The goal is a density of 5.953 g/cm³ for GeO2 (rutile), with a tolerance of 0.010 g/cm³, and the setting we vary is the biaxial strain in the (001) plane. Each run is a MACE-MPA-0 calculation in MACE. The set of possible runs is limited to 0, +0.8, +1.6 and +2.4 %.

The first run, at +0.8 %, gives 5.887 g/cm³. The current value is too low. It is known that stretching a crystal usually lowers its density. Following that, the next setting is 0 %, with a result of 5.953 g/cm³. So the result falls within the tolerance, and the search is finished after two runs.